The task is to find the thickness of a film with (11-20) faces at which AlInSbAs (P3m1) has a band gap of 1.22 eV, within 0.06 eV. For this, calculations are made with HSE06 in the unnamed plane-wave code. Runs are restricted to a fixed set of settings, namely 4.3, 8.6, 13 and 17.3 Å.

To begin with, a calculation is made at 13 Å. It gives 1.40 eV.
Here the result lies too high. To find out which way to go, a second run is needed, and it is made at 8.6 Å. A value of 1.80 eV is obtained.
Since the last step went the wrong way, a setting on the other side is tried next: 17.3 Å. This gives 1.19 eV.
The result is close enough to the target, 1.22 eV, and no further runs are needed. In total, three runs were made.

In the following table, the runs are shown in the sequence in which they were made.

```
thickness (Å)	band gap (eV)
13	1.40
8.6	1.80
17.3	1.19
```